We want the lattice parameter a of ZnSe (wurtzite) to come to 4.284 Å, within 0.020 Å, by changing the share of Zn replaced by Hg. Calculations with HSE06 in the unnamed plane-wave code show when it does. Keep in mind that runs can be done at 0, 25, 50, 75 and 100 % and nowhere in between.

At 0 %, the first result is 4.026 Å. The first result, taken at an end of the range, was too low. That leaves settings on one side only, so we go on with 25 %, which yields 4.100 Å.

Right direction, but not far enough. The next run, at 75 %, gives 4.278 Å. That is close enough to 4.284 Å, so we stop.